This search looks for the strain along [1-100] under uniaxial stress that brings the minimum direct gap of LuAl3O6 (R3) to 5.69 eV (tolerance 0.01 eV). Calculations use r2SCAN in the unnamed plane-wave code. All geometries had been relaxed with PBE before this step. The available settings are limited to -1.6, -0.8, 0, +0.8 and +1.6 %, and the answer must be sought among these.

The first run, at 0 %, gives 5.75 eV. Too high so far. To see which direction helps, a second run at -1.6 %: 5.86 eV. A straight line through the last two runs hits the target at about +0.87 %. The nearest available setting is +0.8 %, which gives 5.69 eV. Close enough to 5.69 eV, so we're done.